Determination of the pressure at which Mg2Si (antifluorite) attains a specified change in volume per atom

This entry documents a search for the pressure at which Mg2Si (antifluorite) attains a change in volume per atom of −4.556 % (tolerance 0.300 %), using r2SCAN in GPAW. Calculations are available only at the following settings: 1.5, 3, 4.5 and 6 GPa.

The search begins at 4.5 GPa, where the result is −6.516 %.

Being too low, the result calls for a second run. With no direction known from one run, 3 GPa is chosen, giving −4.569 %. The result is close enough to −4.556 %, so no further runs are needed. The search took two runs.